Which biaxial strain in the (0001) plane gives the wanted density of states near the Fermi level for WSnSe4 (P-6m2)

Target: a density of states near the Fermi level of 0.261 states/eV per atom for WSnSe4 (P-6m2), within 0.008 states/eV per atom. I vary the biaxial strain in the (0001) plane and calculate with PBE, using Quantum ESPRESSO 7.5. All structures had been relaxed with rev-vdW-DF2 first. The available settings are -2.4, -1.2, 0, +1.2 and +2.4 %, and nothing in between.

The first run, at 0 %, gives 0.320 states/eV per atom. The result is too high. With only one point I do not know which way to move, so I run -1.2 %: 0.356 states/eV per atom. The last two points, joined by a straight line, put the target near +2.0 %. Closest available: +2.4 %. It gives 0.264 states/eV per atom. That is within the tolerance, so I stop here.

The runs described above, in the order they were made:

```
strain (%)  DOS within 0.2 eV of the Fermi level (states/eV per atom)
0                                                               0.320
-1.2                                                            0.356
2.4                                                             0.264
```